# Screening crystals of space group Cm by minimum direct gap

This memo tracks a search through 16 crystals of space group Cm for a minimum direct gap of 4.5 eV, within 0.2 eV. Each candidate is run separately with HSE06 in the unnamed code. Structural relaxation was done separately and earlier, with PBEsol. Here is the known mean atomic mass for every candidate.

| candidate | mean atomic mass (u) |
|---|---|
| HfTi3S8 | 48.21 |
| YScTa2O8 | 51.98 |
| ScAlGa2O6 | 30.74 |
| ScGa3O6 | 35.01 |
| Sc2TiSiO7 | 25.26 |
| Al2GaInS6 | 43.09 |
| Sc3GaP4 | 41.06 |
| AlGa2InO6 | 37.72 |
| Si7Ge | 33.65 |
| ZnCd3HgTe5 | 124.12 |
| B4SbAsP2 | 37.73 |
| Cs4P2S5 | 68.54 |
| LuScTa2O8 | 59.15 |
| Al2In3SbAs4 | 81.99 |
| AlIn5Sb4As2 | 103.16 |
| Zn4Cd3SnO8 | 52.84 |

Earlier work on crystals of space group Cm gives a useful rule of thumb: higher mean atomic mass, mostly smaller minimum direct gap. That is what steers the next pick.

1. We start with AlGa2InO6. Its minimum direct gap is 4.1 eV.
2. Below target, so on to ScAlGa2O6, where the mean atomic mass is lower (30.74 u). It gives 5.2 eV.
3. A straight line through the last two results puts the target at a mean atomic mass of about 35.18 u. Of the crystals left, ScGa3O6 comes nearest, at 35.01 u, and it gives 4.6 eV.

This is the crystal we were looking for, so the search stops after three runs.